The question addressed is which pressure brings the lattice parameter c of SiGe5 (I-4m2) to 16.6517 Å, within 0.0200 Å. Answers are obtained from PBEsol calculations carried out in GPAW. Within this study, a crystal can be evaluated at 0, 1.5, 3 and 4.5 GPa only.

Starting at 0 GPa, one obtains 16.8616 Å. The result up to this point is too high. Given that pressure usually shortens the lattice parameters, the setting 3 GPa is examined next. It gives 16.6513 Å.

The result lies within the tolerance, so the search is concluded. Exactly 16.6517 Å would, by interpolation between the runs, correspond to a setting of about 2.99 GPa.